Using PBEsol in GPAW 26.7.0, we calculate the longitudinal speed of sound of 12 crystals of two elements one by one until a value of 6.475 km/s, within 0.090 km/s, is found.

For each candidate, the mean atomic mass is available in advance, as listed below.

```
candidate           mean atomic mass (u)
AuPd3 (Cmmm)                       129.1
ZnPd (P4/mmm)                       85.9
LaMg3 (Fm-3m)                       53.0
ScNi3 (Cu3Au type)                  55.3
VFe (CsCl type)                     53.4
NaCl (rock salt)                    29.2
CsI (rock salt)                    129.9
GaTe (rock salt)                    98.7
Ge3Pb (P-4m2)                      106.3
CuPt (P4/mmm)                      129.3
NbGe (rock salt)                    82.8
AgPt3 (Cu3Au type)                 173.3
```

Earlier results for crystals of two elements link a higher mean atomic mass to a lower longitudinal speed of sound in most cases, and the candidates are chosen accordingly.

We start with NbGe, which gives 5.449 km/s. To raise the result, we select VFe, with a lower mean atomic mass of 53.4 u. Its value is 6.415 km/s. This crystal meets the target, and no further candidates are examined.